Finding the pressure that gives HfTaNb2N4 (P2/m) a wanted density

Question: at what pressure is the density of HfTaNb2N4 (P2/m) equal to 11.88 g/cm³, within 0.02 g/cm³? Method: PET-OMAD-S calculations with UPET 0.3.1. Keep in mind that runs can be done at 0, 2.5, 5, 7.5 and 10 GPa and nowhere in between.

At 10 GPa, the first result is 12.01 g/cm³. The value is too high. Since pressure raises the density, the next setting to try is 7.5 GPa, which gives 11.93 g/cm³.

Draw a straight line through the last two results: it hits the target near 5.9 GPa. The nearest setting we can use is 5 GPa, and it gives 11.85 g/cm³. Neither 5 GPa nor 7.5 GPa lands within the tolerance, although their results lie on either side of 11.88 g/cm³. Of the two, 5 GPa comes closest, with 11.85 g/cm³. Linear interpolation suggests the target would be met at about 5.9 GPa.